Using LDA in SIESTA, we searched for the pressure at which the volume per atom of Ni3PtSi4 (Pm) equalled 12.205 Å³ within 0.020 Å³. Only 0, 2.5, 5 and 7.5 GPa were open to calculation, so the answer had to be chosen from among these values.

The search started with a run at 7.5 GPa, which gave 11.919 Å³. At this stage the value was too low. It is known that pressure lowers the volume per atom. The search therefore continued with 5 GPa, and the result was 12.051 Å³. From the last two runs, a linear estimate put the target at about 2.1 GPa. The nearest setting we could use was 2.5 GPa. It gave 12.193 Å³. This was within the tolerance of the target, and the search ended after three runs.